The question is which of 15 crystals that contain lead has a minimum direct gap of 0.579 eV, within 0.100 eV. The minimum direct gap is calculated with PBE in Quantum ESPRESSO, one candidate at a time. Values of the formation energy from earlier calculations are available for all candidates and are given in the table.

```
candidate                  formation energy (eV/atom)
Cu2PbO2 (I4_1/amd)                            -0.6118
BaPbCl2F2 (R-3m)                              -2.3114
Pb7SeS6 (R3m)                                 -0.4007
Li4PbSe2I2 (P4/mmm)                           -1.0261
BaTi2PbO6 (Pmm2)                              -2.7106
ZrTi2Pb3O9 (P4/mmm)                           -2.3203
CsKPbH6O6 (R3)                                -1.1471
Sr2HfPbO6 (Pmm2)                              -2.4670
CsPbF3 (cubic perovskite)                     -2.5238
Ti2SnPb3O9 (P4mm)                             -1.9692
Pb4TeSe2S (R3m)                               -0.5210
WSi2PbO8 (Pm)                                 -1.9904
LiPbBO4 (I-4)                                 -1.6731
Sr2HfPbO6 (Fm-3m)                             -2.4719
CaZr2PbO6 (Pmm2)                              -2.8143
```

Among crystals that contain lead, a higher formation energy has in earlier results mostly gone with a smaller minimum direct gap, which served as a guide in choosing the next candidate.

For CsPbF3, the first crystal calculated, the minimum direct gap is 2.989 eV. The result lies above the target, and the search moves to a higher formation energy. For Pb4TeSe2S (-0.5210 eV/atom) the calculation yields 0.568 eV. This crystal is therefore the one that was sought, and the search ended there.